For Y2TeSe2 (I-4m2), I want the pressure that puts the mean nearest-neighbour distance at 2.74 Å, within 0.01 Å. The runs use PET-MAD-S 1.6+D3(BJ) in UPET 0.3.1. I can give results for 0, 2, 4 and 6 GPa only, since these are the settings at which runs are possible.

My first run is at 0 GPa and yields 2.80 Å.

The last result was too high. Since pressure usually brings the atoms closer together, the target lies toward 2 GPa, and that run gave 2.77 Å.

Drawing a straight line through the last two results, I expect the target at about 4.0 GPa. At 4 GPa, the nearest setting, I get 2.74 Å.

This result is within the tolerance, which ends the search after three runs.